**Selection of a crystal with a required formation energy from crystals that contain lanthanum**

The question addressed here is which of 11 crystals that contain lanthanum reaches a formation energy of -3.086 eV/atom, with a tolerance of 0.100 eV/atom. It is answered by calculating the formation energy with PBEsol in GPAW, candidate by candidate. The volume per atom of each candidate is known from earlier calculations and is listed below.

| candidate | structure | volume per atom (Å³) |
|---|---|---|
| KLaTi2O6 | Amm2 | 11.82 |
| La2VMoN4 | P-6m2 | 12.13 |
| LaRu2BiO6 | R32 | 11.99 |
| NaCaLaBr6 | P312 | 32.85 |
| LaCeCd3Pb3 | P-4m2 | 25.97 |
| La2AgPtGe2 | P-6m2 | 22.41 |
| NaLaHfTiO6 | F-43m | 12.55 |
| LaFeS3 | cubic perovskite | 18.41 |
| La2Al6AgAu | P4mm | 20.60 |
| LaYSc2O6 | R3 | 14.26 |
| La3Ir2 | R-3 | 25.58 |

For crystals that contain lanthanum, previous results show a tendency for the formation energy to be higher where the volume per atom is larger. This is used to guide the search.

The search begins with La2Al6AgAu, for which the calculated formation energy is -0.562 eV/atom.

Too high, so KLaTi2O6 is tried next, with a smaller volume per atom of 11.82 Å³. Its result is -3.136 eV/atom.

This lies within the tolerance around the target of -3.086 eV/atom, so this crystal is the one sought. The search required two runs.